Mean nearest-neighbour distance across crystals that contain sulfur and the search for a target value

The task is to pick out, from 11 crystals that contain sulfur, a crystal whose mean nearest-neighbour distance is 2.6225 Å within 0.0200 Å. Each candidate is calculated in turn with PBEsol, using GPAW 26.7.0. We already know the mean atomic mass of all the candidates. They are listed here:

<table>
<tr><th>candidate</th><th>mean atomic mass (u)</th></tr>
<tr><td>Si2GeS6 (C2)</td><td>35.68</td></tr>
<tr><td>Cs2TaAgS4 (Fddd)</td><td>85.36</td></tr>
<tr><td>SiPbS3 (R3c)</td><td>66.29</td></tr>
<tr><td>CdSnS2 (P4/mmm)</td><td>73.81</td></tr>
<tr><td>BaMgSO (R3m)</td><td>52.42</td></tr>
<tr><td>MgPbS2 (P3m1)</td><td>73.91</td></tr>
<tr><td>Pb2SO (R-3m)</td><td>115.61</td></tr>
<tr><td>LiGaS2 (P-3m1)</td><td>35.20</td></tr>
<tr><td>Zr2SiGeS2 (P-4m2)</td><td>57.88</td></tr>
<tr><td>Cd8SeS7 (P3m1)</td><td>75.17</td></tr>
<tr><td>Ba3Pb3P4S16 (C2/m)</td><td>64.25</td></tr>
</table>

In earlier results for crystals that contain sulfur, the ones with a higher mean atomic mass were mostly also the ones with a larger mean nearest-neighbour distance, and that guided the order of the search. The first candidate was Si2GeS6, with a mean nearest-neighbour distance of 2.1555 Å. Too low, so the search moved to a higher mean atomic mass. The next candidate, Cs2TaAgS4 with 85.36 u, gave 2.6267 Å. That matches the target of 2.6225 Å within the tolerance, so this is the crystal I was looking for. It took two runs to find it.